The task is to find the biaxial strain in the (0001) plane at which the mean nearest-neighbour distance of La2O3 (P-3m1) reaches 2.4063 Å, within 0.0040 Å. PBE+D3(BJ) calculations in SIESTA provide the answer. We can run calculations only at -3, -1.5, 0, +1.5 and +3 %.

A first calculation at 0 % returns 2.4379 Å. The current result is too high, and stretching a crystal usually moves its atoms apart. The search therefore tries -3 % next and obtains 2.3941 Å. A linear estimate from the last two results points to roughly -2.2 %, so the next run goes to -1.5 %, the closest available setting, and returns 2.4154 Å. The search ends without a match. Settings -3 % and -1.5 % are neighbours and bracket the target of 2.4063 Å, yet both results fall outside the tolerance. Setting -1.5 % comes closest with 2.4154 Å. Linear interpolation between the two places the target at about -2.1 %.